### Search among crystals of space group Cm for a target mean nearest-neighbour distance

The question was which of 13 crystals of space group Cm has a mean nearest-neighbour distance of 2.5233 Å, within 0.0300 Å. We calculated the mean nearest-neighbour distance for one candidate at a time with PBEsol in SIESTA 5.4.2. For each candidate, the mean atomic mass was known beforehand:

| candidate | mean atomic mass (u) |
|---|---|
| Ge2SnTe3 | 108 |
| La4B2NO4 | 60 |
| AlGaIn2Sb3As | 96 |
| GaAlN2 | 31 |
| ZrSnPb2O6 | 72 |
| VW2MoO10 | 48 |
| Si3Ge4Sn3 | 73 |
| Si5Sn2C3 | 41 |
| Al4GaSb4As | 74 |
| CoCu4Ag | 70 |
| Si2Ge4Sn3C | 71 |
| Al2B3P4N | 22 |
| Al3Ga2Sb4As | 78 |

We used a trend from earlier results for crystals of space group Cm: those with a higher mean atomic mass mostly have a larger mean nearest-neighbour distance.

First calculated was Al2B3P4N, with a mean nearest-neighbour distance of 1.8714 Å. The value was below the target. We moved to a higher mean atomic mass and took Si2Ge4Sn3C (71 u), which gave 2.3541 Å. A straight line through the last two results put the target at a mean atomic mass of about 88 u. The nearest remaining candidate was AlGaIn2Sb3As (96 u), which gave 2.6176 Å. From a linear estimate through the last two results, the target lay near a mean atomic mass of 87 u. Of the candidates left, Al3Ga2Sb4As came closest with 78 u. It gave 2.5941 Å. Since the result was too high, we chose Si3Ge4Sn3, with a lower mean atomic mass (73 u). Its result was 2.5094 Å. That matched the target of 2.5233 Å, and no further crystals were checked.